### Setting the maximum atomic spin moment of Mn3CuN (Pm-3m) by adjusting the share of N replaced by C

Which share of N replaced by C brings the maximum atomic spin moment of Mn3CuN (Pm-3m) to 1.5 μB, within 0.1 μB? PBE calculations in FLEUR MaX-R8.1 give the answer. Relaxation of the structures was done earlier with PBEsol, not with the method used here. Runs are possible only at 0, 33.3, 66.7 and 100 %.

The first run, at 66.7 %, gives 2.0 μB. Too high. One run gives no direction, so the second is at 33.3 %, giving 1.9 μB. The last step moved toward the target but fell short, so the next run is at 0 %, further on. It gives 1.5 μB. With this result inside the tolerance, the search is complete.

The runs described above are listed below in the order they were made.

```
share replaced (%)  max. spin moment of an atom (μB)
66.7                                             2.0
33.3                                             1.9
0                                                1.5
```